### Screening crystals of two elements by volume per atom

Question: which of 16 crystals of two elements has a volume per atom of 32.29 Å³, within 0.90 Å³? We calculate the volume per atom with RPBE+D4 in GPAW 26.7.0, one candidate at a time. Known beforehand, the mean atomic mass of the candidates:

\begin{tabular}{lrr}
\hline
candidate & structure & mean atomic mass (u) \\
\hline
YSb & rock salt & 105.33 \\
WC & rock salt & 97.93 \\
CdO & rock salt & 64.20 \\
ScGa3 & Cu3Au type & 63.53 \\
NiSi2 & fluorite & 38.29 \\
NbB2 & P6/mmm & 38.18 \\
TaSe2 & CdI2 type & 112.96 \\
MgTe & zinc blende & 75.95 \\
TaS2 & P6\_3/mmc & 81.69 \\
GaF & CsCl type & 44.36 \\
ScAs & rock salt & 59.94 \\
BAs & zinc blende & 42.87 \\
ZnS & wurtzite & 48.72 \\
GaF & zinc blende & 44.36 \\
GaN & wurtzite & 41.87 \\
PbTe & CsCl type & 167.40 \\
\hline
\end{tabular}

Earlier results on crystals of two elements link the two properties. Where the mean atomic mass is higher, the volume per atom is mostly larger as well, and this guides which candidate to try. Starting with ScAs, we get a volume per atom of 19.78 Å³. Below target. Next is YSb, with a higher mean atomic mass of 105.33 u. Result: 28.66 Å³. A straight line through the last two results puts the target at a mean atomic mass of about 123.88 u. Of the candidates left, TaSe2 comes nearest, at 112.96 u, and gives 20.82 Å³. The rule of thumb fails for TaSe2: its result moves away from the target. The mean atomic mass is not the whole story, and we keep going. Since that is too low, we pick a crystal with a higher mean atomic mass, namely PbTe at 167.40 u. It gives 32.44 Å³. This crystal meets the condition, and the search ends here.